Here the goal is a volume per atom of 14.601 Å³ for Y2ZrO5 (C2/c), to within 0.010 Å³, by adjusting the biaxial strain in the (001) plane. I did the calculations with MACE-MPA-0+D3(BJ) in MACE. For this I'm restricted to runs at 0, +0.75, +1.5 and +2.25 %.

My first run was at 0 %, which gives 14.510 Å³. The result so far is too low, and stretching a crystal usually gives it more volume. That points to +1.5 %, and the run there gave 14.705 Å³. A straight line through the last two runs reaches the target at about +0.70 %. The nearest setting I can use is +0.75 %, which gives 14.607 Å³. That falls inside the tolerance, and the search took three runs in total.